Calculations with PBEsol, performed in VASP, are used to determine the biaxial strain in the (001) plane at which Cs2BrCl (P4/mmm) attains a band gap of 4.443 eV, within 0.010 eV. No settings other than 0, +1.2, +2.4 and +3.6 % are accessible to calculation.

The first run, at 0 %, gives 4.639 eV.

At the limit of the range the value obtained was higher than required. The search therefore moves inward to +1.2 %, for which the calculation gives 4.594 eV.

The previous step fell short of the target in the correct direction. A run further on, at +2.4 %, yields 4.539 eV.

Drawing a straight line through the two latest results gives about +4.5 % for the target. The run is made at +3.6 %, the nearest available setting, and yields 4.439 eV.

This result lies within the tolerance, and the search ended.